Which of 11 films with (010) faces has an ionisation energy of 5.9 eV, within 0.1 eV? We calculate the ionisation energy one candidate at a time with HSE06@PBE in GPAW 26.7.0. The crystal structures were relaxed beforehand with PBE. For each candidate, the band gap is known from earlier calculations and is listed below.

\begin{tabular}{lrrr}
\hline
candidate & crystal structure & film & band gap (eV) \\
\hline
Al6SbAs4P(010) & Cm & 12.3 Å & 1.516 \\
HfO2(010) & Pca2\_1 & 10.1 Å & 5.241 \\
GaAlSb2(010) & Pmc2\_1 & 22.7 Å & 1.062 \\
HfSiO4(010) & Cmmm & 13.1 Å & 3.492 \\
AlGa5As6(010) & Cm & 12.2 Å & 1.571 \\
SiGeO4(010) & Cmmm & 6.2 Å & 4.074 \\
Cd3TeSeS(010) & Imm2 & 11.1 Å & 1.713 \\
Zr2HfO6(010) & – & 8 Å, Hf at the surface & 3.487 \\
ZnBe3TeSe2S(010) & Cm & 11.4 Å & 2.494 \\
Zn2CdSe2S(010) & Cm & 4.1 Å & 3.235 \\
Al2GaInP4(010) & Cm & 9.9 Å & 1.800 \\
\hline
\end{tabular}

Prior data on films with (010) faces link a larger band gap with a higher ionisation energy in most cases. This relation directs the search.

We start with GaAlSb2(010), which gives 4.9 eV. The result falls short of the target. We turn to Al2GaInP4(010), whose band gap is larger at 1.800 eV, and obtain 5.9 eV. After two runs, this crystal is identified as the one sought.